Sn2Te6C (C222): pressure required for a target lattice parameter a

Search over the pressure for Sn2Te6C (C222), target lattice parameter a 6.61 Å, tolerance 0.04 Å. Method PET-OMat-S, program UPET. Only the following settings are open for runs: 0, 1, 2 and 3 GPa.

The first calculation, at 0 GPa, yields 7.13 Å. Current value: too high. Since pressure usually shortens the lattice parameters, the next setting is 2 GPa. Result: 6.60 Å. The target was 6.61 Å, and this result is within tolerance. Done. By interpolation between the runs, the exact value 6.61 Å corresponds to about 1.96 GPa.